Finding the biaxial strain in the (001) plane that gives ScAlIn2N4 (P2/m) the density we want

Which biaxial strain in the (001) plane gives ScAlIn2N4 (P2/m) a density of 6.624 g/cm³, to within 0.020 g/cm³? We find out by calculating with PBE in the unnamed code. We can only run calculations at -2, -1, 0, +1 and +2 %, so those are the settings we have to work with.

We start at 0 % and get 6.434 g/cm³. Right now we are too low. Here the physics helps: stretching a crystal usually lowers its density. That points us to −2 %, which gives 6.627 g/cm³. That falls inside the tolerance around the target, and we are done after two runs. Reading between the runs, we'd reach exactly 6.624 g/cm³ at about −1.97 %.